This search looks for the isotropic strain that gives AlSb (zinc blende) a band gap of 1.01 eV, within 0.01 eV. All runs use PBEsol in the unnamed code. The choice is limited to -4.51, -2.18, -1.25, -0.68, 0 and +0.54 %. Runs at other settings are not possible.

At 0 %, the first calculation gives 1.14 eV. This is too high. One run does not show which way to go, so a second run is made at -2.18 %. It gives 1.02 eV. The target was 1.01 eV. This result is within the tolerance. No further runs are needed.